Dependence of the mean nearest-neighbour distance of Si2Ge (I-4m2) on biaxial strain in the (001) plane

Target: a mean nearest-neighbour distance of 2.383 Å ± 0.001 Å for Si2Ge (I-4m2). Parameter varied: biaxial strain in the (001) plane. Method: SCAN, GPAW. The available settings are limited to -1, -0.5, 0, +0.5 and +1 %, and each run uses one of these.

At 0 % the first result is 2.378 Å. At this stage the result is too low, and stretching a crystal usually moves its atoms apart. Setting +1 % is therefore run next. It gives 2.388 Å.

Drawing a straight line through the two latest results puts the target near +0.50 %, so the next run is at +0.5 %. It gives 2.383 Å. This is within the tolerance, and the search ends.

The table below records every run in the sequence in which it was made.

| strain (%) | mean nearest-neighbour distance (Å) |
|---|---|
| 0 | 2.378 |
| 1 | 2.388 |
| 0.5 | 2.383 |